This search uses PBEsol in Quantum ESPRESSO 7.5 to find out at which biaxial strain in the (100) plane the in-plane stress of InB2N3 (Cmc2_1) comes to 7.3 GPa, within 1.0 GPa. Runs can be done only at -1.5, -0.75, +0.75 and +1.5 %, and at no other settings.

The search opens with a run at −0.75 %. The result is −5.6 GPa. The current value is too low. It is known that more stretching needs more tensile stress, so +1.5 % is the sensible next setting. It gives 10.1 GPa. Using a straight line through the two latest runs, the estimate is about +1.10 %. The nearest setting available is +0.75 %. Result: 5.2 GPa. The target of 7.3 GPa lies between what +0.75 % and +1.5 % give, and those two are neighbours, so no setting remains to try. Neither result is within tolerance. The best available is +0.75 % with 5.2 GPa, and linear interpolation suggests about +1.07 %.